Here the question is which of 13 crystals of three elements reaches an elastic constant C11 of 106.62 GPa within 10.00 GPa, answered by calculating one candidate at a time with SevenNet-l3i5 in SevenNet 0.13.0.

For reference, the table below lists the volume per atom of all candidates, taken from earlier calculations.

```
candidate	structure	volume per atom (Å³)
BaTiTe3	P6_3/mmc	31.4
Sc2AlN3	I4/mmm	10.7
Co3Cu3Sn2	R-3m	13.6
ScInO3	R32	12.6
SiSnC2	P3m1	13.2
TaGa2Ni	I4/mmm	15.2
ZrNiP	P-62m	14.5
ThPTe	P4/nmm	26.4
TiNb2N3	P-3m1	10.6
CdSbO3	R3	14.1
Zr4CrN5	I4/m	11.7
LaPt2Si2	I4/mmm	18.6
Zr4HfO10	I4/m	11.3
```

In earlier results for crystals of three elements, a larger volume per atom usually came with a lower elastic constant C11. Candidates were selected with this in mind.

The search opens with ZrNiP, whose elastic constant C11 comes out at 216.87 GPa. The value lies above the target. The search therefore moves to TaGa2Ni, whose volume per atom of 15.2 Å³ is larger, and obtains 147.22 GPa. As the value is above the target, LaPt2Si2 is chosen next for its larger volume per atom of 18.6 Å³, and it gives 181.60 GPa. Contrary to the rule of thumb, the value for LaPt2Si2 lies further from the target, which indicates that the volume per atom alone does not decide the outcome. As the value is above the target, ThPTe is chosen next for its larger volume per atom of 26.4 Å³, and it gives 105.96 GPa. This crystal is therefore the one sought, and the search ends here.